Goal: find which of 16 crystals that contain selenium has an effective hole mass of 0.89 mₑ, within 0.06 mₑ. We calculate the effective hole mass one candidate at a time with PW91 in SIESTA.

Below, the table gives each candidate with its minimum direct gap from earlier calculations.

| candidate | minimum direct gap (eV) |
|---|---|
| Cd7SeS6 (R3m) | 0.8 |
| Be2HgSeS2 (Imm2) | 1.2 |
| Mg3Hg2SeS4 (R3m) | 0.5 |
| Mg6ZnSe7 (R-3m) | 1.6 |
| MgCd4SeS4 (R3m) | 0.9 |
| Cd6SeS5 (P3m1) | 0.9 |
| Sr4GeTe4Se (R3m) | 1.1 |
| RbAuSe (Cmcm) | 2.0 |
| MgCd3Se2S2 (Cm) | 1.1 |
| Na2Se (antifluorite) | 2.1 |
| Rb2K2Se3S3 (Cm) | 0.9 |
| Pb6SeS5 (P-6m2) | 1.4 |
| Mg3TeSeS (P3m1) | 1.5 |
| CaGa2Se4 (I-4) | 2.3 |
| Ba4GeTe4Se (R3m) | 0.9 |
| Mg2HgSeS2 (Imm2) | 1.4 |

Within crystals that contain selenium, earlier results show that a larger minimum direct gap mostly means a larger effective hole mass. The search relies on this rule for these crystals only. First candidate: Mg3Hg2SeS4. Its effective hole mass comes out at 0.25 mₑ. Since the value is too low, we try Sr4GeTe4Se, which has a larger minimum direct gap (1.1 eV). Result: 0.51 mₑ. The linear estimate from the last two results points to a minimum direct gap near 2.0 eV. The closest remaining candidate is RbAuSe, at 2.0 eV. Result: 0.90 mₑ. That settles it. This crystal is the one sought, found after three runs.